Finding the share of In replaced by Ga that gives In2AsP (Pmn2_1) the Poisson's ratio we want

The question was at which share of In replaced by Ga the Poisson's ratio of In2AsP (Pmn2_1) reaches 0.275, within 0.002. I answered it with PET-OMAD-S calculations in UPET. Only 0, 25, 50, 75 and 100 % are available as settings for these runs.

I started at 25 %, which gave 0.293. The value was above the target, so I added a run at 50 % to see the direction. That gave 0.281. Right direction, not far enough. Going on to 100 % gave 0.257. With the target between the values at 50 % and 100 %, the next setting was 75 %, which gave 0.274. With that, the target of 0.275 is met within the tolerance, and the search is done. For exactly 0.275, interpolating between the runs suggests roughly 71.4 %.